Finding the biaxial strain in the (110) plane that gives MgZn4O5 (I-4m2) a wanted mean nearest-neighbour distance

We want to find the biaxial strain in the (110) plane at which MgZn4O5 (I-4m2) attains a mean nearest-neighbour distance of 2.0044 Å, to within 0.0006 Å. This is done with a series of calculations using MACE-MPA-0 in MACE 0.3.16. Runs can be made at 0, +1, +2 and +3 %, but not at values in between or beyond these.

We begin at 0 %, where the calculation yields 2.0002 Å.

The result up to this point is too low. It is known that stretching a crystal usually moves its atoms apart, so the setting has to be shifted accordingly, and with +1 % the calculation gives 2.0040 Å.

This lies within the tolerance of the target, so the search ends here.